Finding the biaxial strain in the (010) plane that gives ZrWBi2O8 (C2) the wanted mean nearest-neighbour distance

Here we search for the biaxial strain in the (010) plane at which the mean nearest-neighbour distance of ZrWBi2O8 (C2) equals 2.018 Å to within 0.001 Å, using MACE-MPA-0 in MACE. We can only run the calculation at -2.4, -1.2, 0, +1.2 and +2.4 %.

At 0 %, the first run gives 2.030 Å. The value so far is too high. Since stretching a crystal usually moves its atoms apart, the next setting to try is -2.4 %, which gave 2.018 Å. That is within the tolerance, so the search stops here.